The task is to find, among 14 crystals that contain tin, one with an effective hole mass of 1.158 mₑ to within 0.080 mₑ. I run PBEsol in VASP for one candidate after another. For each candidate, the band gap from earlier calculations is:

| candidate | band gap (eV) |
|---|---|
| Al2GeSnO6 (R3) | 1.379 |
| GaSnBO4 (Pnma) | 2.908 |
| GeSn3Se8 (C2) | 1.099 |
| Si2SnCO8 (Immm) | 2.654 |
| ZrSn3C4 (P-43m) | 1.669 |
| Mg4SiSnO8 (P3m1) | 2.928 |
| Ga4SiSnO10 (Amm2) | 2.271 |
| HfSn3O8 (P2) | 2.229 |
| Hf3SnO8 (I-42m) | 3.650 |
| Ba3SnS5 (I4/mcm) | 1.578 |
| Sn4TeSe4S3 (P3m1) | 0.452 |
| Ag2WSnO6 (R-3) | 1.685 |
| ZrHfSn2Pb4O12 (Amm2) | 2.319 |
| KYSn2O6 (I-42m) | 1.681 |

For crystals that contain tin, earlier results link a larger band gap to a larger effective hole mass in most cases. I pick candidates with this in mind.

My first run is for ZrSn3C4, and the result is 0.710 mₑ. That is too low, so I take a crystal with a larger band gap next: Ga4SiSnO10, whose band gap is 2.271 eV. It gives 2.622 mₑ. From the last two results, a linear estimate puts the target at a band gap of about 1.810 eV. Among the remaining crystals, Ag2WSnO6 is closest with 1.685 eV. It gives 1.967 mₑ. That is too high, so I take a crystal with a smaller band gap next: KYSn2O6, whose band gap is 1.681 eV. It gives 1.181 mₑ. With this crystal the search is complete after four runs.